Finding the biaxial strain in the (001) plane that gives In4Se3S3 (P2/m) the required density

To find the biaxial strain in the (001) plane that gives In4Se3S3 (P2/m) a density of 5.492 g/cm³ (within 0.020 g/cm³), we ran a series of PBE+D3(BJ) calculations in the unnamed code. For this question, the choice is limited to -3, -1.5, 0, +1.5 and +3 %, since those are the only settings at which runs are possible.

We start at 0 %. This gives 5.452 g/cm³. At this point the result is too low. It is known that stretching a crystal usually lowers its density. Following that, the next run uses −1.5 %, and the value there is 5.553 g/cm³. The target of 5.492 g/cm³ is bracketed by −1.5 % and 0 %, two neighbouring settings, and no available setting hits it within the tolerance. We report 0 % as the closest, at 5.452 g/cm³. Drawing a straight line between the two results gives a crossing at about −0.6 %.